Which biaxial strain in the (0001) plane yields a density of 5.82 g/cm³ (within 0.01 g/cm³) for CaAgGe (P-62m)? We answer with PBEsol calculations in GPAW. Only 0, +0.5, +1 and +1.5 % are available as settings for the runs.

A first run at +1.5 % returns 5.79 g/cm³. We know that stretching a crystal usually lowers its density. With the current value too low, this points to +0.5 %, which yields 5.85 g/cm³. Through the last two results, a straight line hits the target near +1.00 %. At +1 %, the nearest setting we can use, we get 5.82 g/cm³. With this run the target 5.82 g/cm³ is met within the tolerance. The search is complete after three runs.